Looking through crystals that contain aluminium for a given band gap

We look for a band gap of 4.57 eV, to within 0.20 eV, among 11 crystals that contain aluminium, calculating the candidates one by one with HSE06 in the unnamed plane-wave code. The crystal structures had been relaxed with PBEsol before these calculations.

For every candidate we already know the mean atomic mass, given in the following table.

```json
[
  {"candidate": "ScAlN2", "structure": "P4/mmm", "mean atomic mass (u)": 25.0},
  {"candidate": "Y2Sc4AlGaN8", "structure": "Cmmm", "mean atomic mass (u)": 35.4},
  {"candidate": "AlBAs2", "structure": "Cm", "mean atomic mass (u)": 46.9},
  {"candidate": "Al3Pd5", "structure": "Cmmm", "mean atomic mass (u)": 76.6},
  {"candidate": "La2AlFeO6", "structure": "P4/mmm", "mean atomic mass (u)": 45.7},
  {"candidate": "MnAlFeNi", "structure": "F-43m", "mean atomic mass (u)": 49.1},
  {"candidate": "Al4O5", "structure": "Cmcm", "mean atomic mass (u)": 20.9},
  {"candidate": "AlN", "structure": "wurtzite", "mean atomic mass (u)": 20.5},
  {"candidate": "ScAlIn4As4N2", "structure": "P3m1", "mean atomic mass (u)": 71.6},
  {"candidate": "GaAlAs2", "structure": "R3m", "mean atomic mass (u)": 61.6},
  {"candidate": "AlGa2BAs2N2", "structure": "Pm", "mean atomic mass (u)": 44.4}
]
```

Earlier results for crystals that contain aluminium show that those with a higher mean atomic mass mostly have a smaller band gap, and we use this to guide the choice. For the first candidate, Y2Sc4AlGaN8, the calculation gives 1.46 eV. The result is below the target, so we pick a crystal with a lower mean atomic mass. AlN, at 20.5 u, gives 5.54 eV. The straight line through the last two results meets the target at a mean atomic mass of about 24.0 u, so ScAlN2, with 25.0 u, comes next. It gives 1.82 eV. Drawing a straight line through the last two points, we expect the target at a mean atomic mass of roughly 21.7 u. Al4O5, with 20.9 u, is nearest among those left. Its result is 1.91 eV. No untried candidate has a mean atomic mass between 20.5 u and 20.9 u, which is where the results so far and the search rule place the wanted crystal. The search therefore closes here, after four runs, with AlN's 5.54 eV as the closest result.